For GaSe (P-6m2), we searched for the number of layers at which the electron affinity equals 3.739 eV to within 0.010 eV, using HSE06@PBE as implemented in GPAW. We did not relax the structures again. They had already been relaxed with PBE+D3(BJ). The setting can take only the values 1, 2, 3 and 4 layers, and no other values were available for the calculations.

The first run, at 1 layer, gives 3.458 eV. Because the first run was made at an extreme setting and its value came out too low, the search can move in one direction only. With 2 layers, the result is 3.633 eV. The value approached the target without reaching it, so the next run is further along, at 3 layers. This yields 3.741 eV. This is within the tolerance, so the search is complete.